Screening crystals of three elements for a target shear modulus

Here is how I searched 11 crystals of three elements for a shear modulus of 98.50 GPa, within 3.00 GPa. The runs used PET-OMat-S in UPET, one candidate at a time. These are the volumes per atom from earlier calculations, one per candidate.

```
candidate  structure  volume per atom (Å³)
Hf4CN2        I4/mmm                  13.6
TiHS2           Cmcm                  15.3
VGaO4           Cmmm                  10.3
Fe3CoPt4        C2/m                  13.9
Cu4AgRh           Cm                  13.3
Pd4SiGe3          Pm                  16.2
AlCo3Ni4        P2/m                  11.1
CuAg2Ir3        P3m1                  15.1
Al3Ga4N7         R3m                  11.3
Co2AgPd        P-6m2                  14.0
Cs6ZnSe4      P6_3mc                  42.5
```

Among crystals of three elements, a larger volume per atom mostly goes with a lower shear modulus. That guides the choice here.

The first run was for Cs6ZnSe4. It gave a shear modulus of 7.50 GPa.

That falls short. A crystal with a smaller volume per atom should help, so I ran Pd4SiGe3, whose volume per atom is 16.2 Å³. It gave 44.32 GPa.

The value was too low, so the next candidate needed a smaller volume per atom. VGaO4 has 10.3 Å³. Its result was 100.17 GPa.

That matches 98.50 GPa within the tolerance. This is the one. It took three runs.